The question was at which strain along [110] under uniaxial stress the band gap of CdS (zinc blende) came to 2.878 eV, within 0.005 eV. This was answered by mTASK calculations in VASP 6.6.1. The crystal structures had been relaxed with HSE06 before these calculations. The runs were limited to 0, +1, +2 and +3 %. No other settings were possible.

A first calculation at 0 % gave 2.909 eV.
The result of the first run, made at an end of the range of settings, was too high. That left only the settings on one side. +2 % was tried next and gave 2.845 eV.
Fitting a straight line to the last two runs gave about +1.0 %. The closest setting on hand, +1 %, was run next and gave 2.877 eV.
That met the target within the tolerance. The search was closed after three runs.

The full list of runs, in order of execution, is given below.

```
strain (%)  band gap (eV)
0                   2.909
2                   2.845
1                   2.877
```